The task is to find the strain along [001] under uniaxial stress at which CdSe (rock salt) has a uniaxial stress of 1.5 GPa, within 0.2 GPa. For this, calculations are made with OFR2 in VASP. For this question, the settings at which runs can be carried out are -1.5, -0.75, +0.75 and +1.5 %, and no others.

A value of 0.7 GPa is found in the first run, which is made at +0.75 %. A value that is too low has been obtained. As more stretching needs more tensile stress, the next run is made at +1.5 %. This run yields 1.4 GPa. This is within the tolerance, so the search is complete.